Finding the strain along [11-20] under uniaxial stress that gives AlAgS2 (P3m1) a chosen transverse strain

What strain along [11-20] under uniaxial stress brings the transverse strain of AlAgS2 (P3m1) to 0.248 %? We accept anything within 0.030 % and find it with PBEsol calculations in Quantum ESPRESSO. The settings we can run are -1, -0.5, +0.5 and +1 %, and those are the only ones available to us.

At -0.5 %, our first calculation comes out at 0.128 %. The result is too low. It helps to recall that a crystal that is stretched in one direction usually shrinks across it. Following that, we try -1 %, which gives 0.255 %. That is within the tolerance of the target, so the search ends here. An interpolation between the runs suggests that exactly 0.248 % is reached at about -0.972 %.